Finding the thickness of a film with (10-10) faces at which the density of states near the Fermi level of Nb2C (CdI2 type) is 0.94 states/eV per atom, within 0.02 states/eV per atom, took several r2SCAN calculations in VASP 6.6.1, which I describe below. I should add that the structures used here had already been relaxed with PBEsol. Runs are possible only at 5.4, 8.1, 10.8 and 13.5 Å, so that is the set of settings to choose from.

The first run, at 8.1 Å, gave 0.73 states/eV per atom. The value was too low. A single run says nothing about the direction, so the second run went to 5.4 Å, where the result was 0.95 states/eV per atom. Since this lies within the tolerance, the search was complete after two runs.